The task is to find, among 9 crystals of three elements, a crystal with a formation energy of -0.957 eV/atom within 0.070 eV/atom. We use PBE in VASP 6.6.1 and treat the candidates one by one. Earlier calculations give the mean nearest-neighbour distance of each candidate, as the following table lists.

```
candidate  structure  mean nearest-neighbour distance (Å)
Al3InSb4       P-43m                               2.7254
Al3In2N5        R-3m                               2.1305
ScNbFe4        P-6m2                               2.5563
Sn5SbAs6          Cm                               2.7067
Pb3SeS2       I4/mmm                               2.9950
In2SbP            Cm                               2.6562
TaAgO3          R-3c                               2.0982
Nb4AsN3           C2                               2.2790
Y3Sc4N7         R-3m                               2.3262
```

Among crystals of three elements, a larger mean nearest-neighbour distance mostly goes with a higher formation energy, as earlier results show. The search uses this relation to choose its candidates.

We take Y3Sc4N7 first and obtain a formation energy of -1.788 eV/atom. The value lies below the target. We therefore choose In2SbP, with a larger mean nearest-neighbour distance of 2.6562 Å, and obtain -0.143 eV/atom. A straight line through the last two results puts the target at a mean nearest-neighbour distance of about 2.4929 Å. Among the remaining candidates, ScNbFe4 comes nearest (2.5563 Å), and it gives -0.193 eV/atom. This search does not reach its target of -0.957 eV/atom. After three runs, the results and the guiding rule confine the mean nearest-neighbour distance of the wanted crystal to values between 2.3262 Å and 2.5563 Å, a range that no untried candidate occupies. The value nearest to it is -0.193 eV/atom, obtained for ScNbFe4.